The task was to determine at which share of Ir replaced by Rh Ir (fcc) has a bulk modulus of 272.6 GPa to within 6.0 GPa. I answered it with PET-OMAD-S runs in UPET 0.3.1. I can only run calculations at the following settings: 0, 25, 50, 75 and 100 %.

I started at 25 % and obtained 367.4 GPa. With the value too high and only one run done, I chose 50 % as a probe. It gave 334.3 GPa. A straight line through the last two runs reaches the target at about 97 %. The nearest available setting is 100 %, which gave 274.9 GPa. The result lies within the tolerance of the target, so no further runs are needed.